I wanted to find the biaxial strain in the (100) plane at which NaSbBr2Cl2 (Pm) has a volume per atom of 30.300 Å³, give or take 0.040 Å³, and used PBE+D3(BJ) in VASP to get there. For this I'm restricted to runs at 0, +1, +2 and +3 %.

At 0 % the first calculation gives 29.458 Å³. At this point the value is too low. Since stretching a crystal usually gives it more volume, I moved to +2 %, which gave 30.049 Å³. Fitting a straight line to the last two points puts the target near +2.8 %, so I ran the closest available setting, +3 %, and got 30.316 Å³. This is close enough to 30.300 Å³, so no further runs were needed.